## Choosing the biaxial strain in its plane for a wanted electron affinity of BN (single layer)

Aim: find the biaxial strain in its plane at which BN (single layer) has an electron affinity of 1.424 eV, within 0.020 eV, using PBEsol in ABINIT 10.8.3. Calculations can be done at 0, +0.75, +1.5 and +3 % and at no other settings.

At 0 %, the first run gives 1.245 eV. The opening run took the outermost setting and fell short of the target. This leaves a single direction open. Moving to +0.75 % gives 1.332 eV.

A straight line through the last two runs reaches the target at about +1.54 %. The nearest available setting, +1.5 %, gives 1.416 eV. With this result inside the tolerance, the search is complete.